Searching crystals of space group R-3m that contain antimony for a target mean nearest-neighbour distance

The task is to find which of 12 crystals of space group R-3m that contain antimony has a mean nearest-neighbour distance of 2.887 Å, within 0.020 Å. The mean nearest-neighbour distance is computed with r2SCAN in the unnamed plane-wave code, one candidate at a time. The table below gives the known mean atomic mass of each candidate.

```
candidate,mean atomic mass (u)
Na4HgSb2,76.58
V3Sb2,79.27
NaZn4Sb2,75.43
GaSb,95.74
Ag4PbSb2,126.03
NaPd4Sb2,98.88
Cs3K2AgSb2,103.54
Ta3Sb2,157.27
KSbO2,48.21
Nb3Sb2,104.45
Sb3Te2,124.10
NaCu4Sb2,74.38
```

For crystals of space group R-3m that contain antimony, previous results indicate that the mean nearest-neighbour distance mostly rises with the mean atomic mass: a higher mean atomic mass tends to mean a larger mean nearest-neighbour distance. The choice of candidate follows this trend.

Starting with NaZn4Sb2, we obtain 2.739 Å. To bring the value up toward the target, we try a higher mean atomic mass. NaPd4Sb2, at 98.88 u, gives 2.713 Å. With NaPd4Sb2, the value moved further from the target, which the rule of thumb did not predict. Mean atomic mass alone is not enough, so we keep searching. To bring the value up toward the target, we try a higher mean atomic mass. Sb3Te2, at 124.10 u, gives 2.994 Å. A straight line through the last two results suggests a mean atomic mass near 114.50 u. Nb3Sb2, at 104.45 u, is the nearest remaining candidate and yields 2.874 Å. That result is within the tolerance, so this crystal is the one sought.